The aim is to find, among 11 crystals that contain yttrium, one with a minimum direct gap of 2.42 eV, within 0.10 eV. Candidates are calculated one by one with r2SCAN in VASP 6.6.1. From earlier calculations, the formation energy values are as follows.

```
candidate,formation energy (eV/atom)
YScAl2N4 (P4/mmm),-1.4180
YSc3AlN5 (Cm),-1.8950
YScIn4N6 (Cm),-0.6952
YAlO3 (Cm),-3.3761
YInAsN (P3m1),-0.9462
LaYMgO4 (I4mm),-3.4778
Y6ScGaN8 (R-3m),-1.7644
Y3AlO6 (R3),-3.6780
YScAl2N4 (Cm),-1.5734
YTaNi2Sn2 (R3m),-0.5347
YSc2In2N5 (R-3m),-1.2417
```

Earlier results for crystals that contain yttrium show that those with a higher formation energy mostly have a smaller minimum direct gap. This guides the choice.

First calculated: YTaNi2Sn2, at 0.94 eV. To bring the value up, YSc3AlN5 is taken next, with a lower formation energy of -1.8950 eV/atom. It gives 1.63 eV. A straight line through the last two results puts the target at a formation energy of about -3.4524 eV/atom. Of the remaining candidates, LaYMgO4 comes nearest, with -3.4778 eV/atom. It gives 3.33 eV. The result exceeds the target. Next is a crystal with a higher formation energy, YAlO3 (-3.3761 eV/atom), which gives 2.84 eV. After four runs, no match was found. The results so far and the rule that guided the search place the wanted formation energy between -3.3761 eV/atom and -1.8950 eV/atom, and no untried candidate falls in that range. The closest result was that of YAlO3, at 2.84 eV.